Which of 12 crystals with the zinc-blende structure has a Young's modulus of 48.4 GPa, within 6.0 GPa? This was determined by calculating the Young's modulus of one candidate at a time in SevenNet with SevenNet-l3i5. From earlier calculations, volume per atom is available for every candidate and is given in the table below.

```
candidate,volume per atom (Å³)
TiC,13.243
ZnS,20.238
SnC,16.473
ZnTe,29.587
InP,26.395
HfC,16.029
PtSi,19.935
InN,16.185
AlN,10.658
CdO,17.133
BAs,13.998
GePb,33.505
```

Earlier results for crystals with the zinc-blende structure indicate that those with a larger volume per atom mostly have a lower Young's modulus, and the choice was guided by this.

A first calculation for InP yields 94.5 GPa. Too high a value is obtained, so the search moves to a larger volume per atom. ZnTe, at 29.587 Å³, gives 50.7 GPa. The search is complete: ZnTe gives 50.7 GPa, after two runs in total.